In this exercise we look for the share of P replaced by As at which InP (wurtzite) has a density of 4.5 g/cm³, within 0.1 g/cm³. The calculations are done with GFN1-xTB in tblite. In this exercise the calculations can be carried out only at the settings 0, 25, 50, 75 and 100 %, so the answer must be chosen from among these values.

The first run, at 50 %, gives 5.1 g/cm³. Because the value is too high and one point fixes no direction, we take a second point at 0 %, where we find 4.5 g/cm³. That is close enough to 4.5 g/cm³ to meet the tolerance, and the search is therefore finished.